The task is to pick, from 9 crystals of four elements, a crystal whose effective electron mass is 0.08 mₑ, within 0.02 mₑ. The effective electron mass is computed with MS2 in VASP, one candidate after another. All structures used here come from an earlier relaxation with LDA.

Here is the band gap for each candidate, taken from earlier calculations:

| candidate | band gap (eV) |
|---|---|
| Cs2CdSe2O6 (R-3m) | 4.444 |
| BaHf2PbO6 (P4/mmm) | 3.727 |
| Cd2Hg2SeS3 (Pmm2) | 0.346 |
| Zn2Cd2SeS3 (Pmm2) | 1.605 |
| CsPbBr2Cl (P4/mmm) | 1.480 |
| Ga3In2As3P2 (R3m) | 0.970 |
| Be2Cd2SeS3 (Pmm2) | 1.946 |
| Sc2GaInO6 (P-3m1) | 2.588 |
| Mg2Cd2SeS3 (Pmm2) | 2.198 |

Earlier results show that, for crystals of four elements, those with a larger band gap mostly have a larger effective electron mass. The choice of candidates follows this. The first candidate, Be2Cd2SeS3, gives 0.24 mₑ. This is too high. Going to a smaller band gap leads to Ga3In2As3P2, at 0.970 eV, which gives 0.07 mₑ. This crystal matches the target within tolerance, which ends the search.